### Screening films with (11-20) faces that contain sulfur by surface energy

Among 10 films with (11-20) faces that contain sulfur I want to find one with a surface energy of 0.35 J/m², within 0.01 J/m². The surface energy is computed with PBEsol in GPAW 26.7.0 for one candidate after another.

Earlier calculations give me the mean nearest-neighbour distance for each candidate, as follows.

| candidate | crystal structure | film | mean nearest-neighbour distance (Å) |
|---|---|---|---|
| GeSnTeS(11-20) | R3m | 4.1 Å | 2.5587 |
| InCuSeS(11-20) | P3m1 | 8.0 Å | 2.3751 |
| Zn3SeS2(11-20) | P3m1 | 7.7 Å | 2.2902 |
| Al2CS(11-20) | R3m | 5.2 Å | 1.9988 |
| CdZnS2(11-20) | P3m1 | 7.9 Å | 2.3265 |
| ZnHgSeS(11-20) | R3m | 6.1 Å | 2.3579 |
| ZnS(11-20) | P6_3mc | 3.8 Å | 2.2369 |
| Hg2TeS(11-20) | R3m | 4.4 Å | 2.5487 |
| S(11-20) | Pm-3m | 12.5 Å | 2.4568 |
| Ge2SnSe2S(11-20) | P3m1 | 4.0 Å | 2.5274 |

Earlier results tell me that, for films with (11-20) faces that contain sulfur, the surface energy mostly goes down when the mean nearest-neighbour distance goes up. This guides which candidate I try next. The first candidate is S(11-20). It gives 0.33 J/m². The result is too low. The next candidate should have a smaller mean nearest-neighbour distance, so I take InCuSeS(11-20), with 2.3751 Å, and obtain 0.31 J/m². The result for InCuSeS(11-20) moved away from the target, against the rule of thumb, so the mean nearest-neighbour distance is not all that matters. I carry on with the search. Since the value lies below the target, I choose a crystal with a smaller mean nearest-neighbour distance. This is ZnHgSeS(11-20) (2.3579 Å), which gives 0.35 J/m². That is within the tolerance, so this is the crystal I was looking for.